### Searching crystals of three elements for a target elastic constant C44

The question here is which of 16 crystals of three elements has an elastic constant C44 of 147 GPa, to within 5 GPa. We calculate the elastic constant C44 for one candidate at a time with SevenNet-l3i5 in SevenNet.

We already have the volumes per atom of all the candidates from earlier work:

```
candidate,structure,volume per atom (Å³)
HfTaW4,F-43m,18.0
Ca3MnO4,P4/mmm,13.5
Zn3CdTe4,P-43m,31.2
InCd2N,R-3m,19.7
SiGe3C2,P6_3/mmc,13.2
NiPtGe,P6_3/mmc,13.6
CoNi2Cu,F-43m,11.0
CoNi6Pd,R-3m,11.5
InCu2Au,F-43m,16.1
GeSnS2,P4/mmm,22.7
SrZrI2,P-3m1,30.0
Ti3Co8W,R3m,12.2
WMoC,R3m,12.8
K5Br4Cl,I4/mmm,36.8
Nb5C2N3,R-3m,11.2
V2MnRu,P4/mmm,12.9
```

For crystals of three elements, previous results suggest that the elastic constant C44 is usually lower when the volume per atom is larger. This steers the search.

1. A first calculation, for CoNi6Pd, yields an elastic constant C44 of 25 GPa.
2. The value falls short of the target, which points to a smaller volume per atom. The next candidate is CoNi2Cu, with 11.0 Å³, giving 145 GPa.

This is the crystal we were looking for, so the search ends here.